The aim is to determine at which biaxial strain in the (0001) plane the density of Pb6SeS5 (P-3m1) reaches 7.53 g/cm³, within 0.02 g/cm³. This is addressed with calculations at the PET-OMat-S level in UPET 0.3.1. Calculations are available only at -2.4, -1.2, 0, +1.2 and +2.4 %.

At 0 %, the starting point, the calculation gives 7.45 g/cm³.

So far the result is too low. It is known that stretching a crystal usually lowers its density. The search therefore moves to −1.2 %, and the result there is 7.53 g/cm³. The value is thus close enough to the target of 7.53 g/cm³, and the search concludes.